At which strain along [0001] under uniaxial stress does TiCrAlC (P3m1) attain a transverse strain of -0.4 %, to within 0.1 %? This was determined from SevenNet-0 calculations performed with SevenNet. Calculations are available only at the following settings: -3, -1.5, +1.5 and +3 %.

The search started at +3 % with a result of -0.9 %.

It is known that a crystal that is stretched in one direction usually shrinks across it. As the value so far was too low, the search moved to +1.5 %, where the result was -0.4 %. With the target of -0.4 % reproduced within the tolerance, the search is complete.